## Finding a crystal with a given density of states near the Fermi level among films with (110) faces

Among 10 films with (110) faces, one with a density of states near the Fermi level of 0.50 states/eV per atom to within 0.01 states/eV per atom was sought. Candidates were calculated one at a time with r2SCAN in VASP 6.6.1. Earlier calculations provide the mean nearest-neighbour distance of each candidate, as given in the table below.

<table>
<tr><th>candidate</th><th>crystal structure</th><th>film</th><th>mean nearest-neighbour distance (Å)</th></tr>
<tr><td>ZnNi(110)</td><td>P4/mmm</td><td>5.7 Å</td><td>2.4404</td></tr>
<tr><td>Al3NiCuPt(110)</td><td>P4mm</td><td>6.3 Å</td><td>2.5104</td></tr>
<tr><td>CdO(110)</td><td>rock salt</td><td>8.3 Å</td><td>2.2968</td></tr>
<tr><td>AlRu2W(110)</td><td>Heusler</td><td>6.4 Å</td><td>2.5757</td></tr>
<tr><td>LaB6(110)</td><td>Pm-3m</td><td>5.8 Å</td><td>1.8728</td></tr>
<tr><td>MgGaNi2(110)</td><td>Heusler</td><td>6.2 Å</td><td>2.4578</td></tr>
<tr><td>LiRh2As(110)</td><td>Heusler</td><td>4.1 Å</td><td>2.5252</td></tr>
<tr><td>TiRu(110)</td><td>CsCl type</td><td>8.6 Å</td><td>2.5932</td></tr>
<tr><td>Hf2Ni3Si4(110)</td><td>Cmce</td><td>4.8 Å</td><td>2.3368</td></tr>
<tr><td>AlGaNi2(110)</td><td>Heusler</td><td>4.1 Å</td><td>2.4657</td></tr>
</table>

Earlier results for films with (110) faces show that those with a larger mean nearest-neighbour distance mostly have a higher density of states near the Fermi level. This trend guided the choice of candidates. For TiRu(110), the first candidate, the result is 0.65 states/eV per atom. As the value is above the target, ZnNi(110) is chosen next for its smaller mean nearest-neighbour distance of 2.4404 Å, and it gives 0.49 states/eV per atom. The search thus ends with this crystal, which meets the target within the tolerance.